Searching among crystals that contain gold for a target longitudinal speed of sound

To find which of 13 crystals that contain gold reaches a longitudinal speed of sound of 3.8 km/s within 0.1 km/s, the candidates are calculated one by one with MACE-MPA-0 in MACE 0.3.16. The following table gives the known mean atomic mass of every candidate.

```
candidate      structure  mean atomic mass (u)
Au8Pt             I4/mmm                196.76
Cu2AgAuSn2        P4/mmm                111.56
AlAu2BiO4          P-3m1                 86.74
Ti3Au         Cu3Au type                 85.14
CuAu2Sn3            C2/m                135.60
In4Au             I4_1/a                131.25
MgScAu6            P-3m1                156.39
V8Au              I4/mmm                 67.17
CuAu              P4/mmm                130.26
LaAuSe2             Pnnm                123.46
ZnAlAu      half-Heusler                 96.44
CoAuSn8             C222                120.56
AuSbTe2              R3m                143.48
```

Within crystals that contain gold, earlier results show that the longitudinal speed of sound is mostly lower where the mean atomic mass is higher. This tendency guides the selection.

For V8Au, the first candidate, the longitudinal speed of sound comes out as 5.4 km/s.

To bring the value down, the next candidate is In4Au, whose mean atomic mass is higher at 131.25 u. The result is 2.5 km/s.

Drawing a straight line through the last two results places the target near a mean atomic mass of 102.52 u. The closest remaining candidate is ZnAlAu, with 96.44 u, which yields 3.6 km/s.

Linear estimation from the last two results gives a mean atomic mass of about 90.11 u. Of the remaining crystals, AlAu2BiO4, at 86.74 u, lies nearest, and it yields 3.9 km/s.

Since the result is close enough to the target of 3.8 km/s, this is the crystal sought, found after four runs.